Selecting crystals with the Heusler structure by minimum optical phonon frequency

Which of 16 crystals with the Heusler structure has a minimum optical phonon frequency of 160 cm⁻¹, within 4 cm⁻¹? The minimum optical phonon frequency is calculated with PBEsol in the unnamed code, one candidate at a time. For each candidate, the mean nearest-neighbour distance is known from earlier calculations:

| candidate | mean nearest-neighbour distance (Å) |
|---|---|
| MgScCu2 | 2.73 |
| TaNb2W | 2.80 |
| Ni2ReSn | 2.61 |
| Ni2AgGe | 2.55 |
| MnRh2Sn | 2.69 |
| TiAlNi2 | 2.52 |
| Al2CoAu | 2.60 |
| MnNi2P | 2.43 |
| FeRu2Si | 2.53 |
| Ac2ZnHg | 3.39 |
| Al2NiAg | 2.61 |
| LaInCu2 | 2.93 |
| ScZn2Au | 2.73 |
| Ga2CoCu | 2.51 |
| MnGaNi2 | 2.47 |
| LiIn2Sn | 3.15 |

In earlier results for crystals with the Heusler structure, those whose mean nearest-neighbour distance is larger mostly have a lower minimum optical phonon frequency. The selection follows this rule, restricted to crystals with the Heusler structure. Starting with FeRu2Si, the calculated minimum optical phonon frequency is 226 cm⁻¹. The result exceeds the target. Next is LaInCu2, whose mean nearest-neighbour distance is larger at 2.93 Å, and it gives 85 cm⁻¹. The next candidate, Ni2AgGe, has a smaller mean nearest-neighbour distance of 2.55 Å and gives 158 cm⁻¹. This matches the target of 160 cm⁻¹ within the tolerance, so the crystal is the one looked for.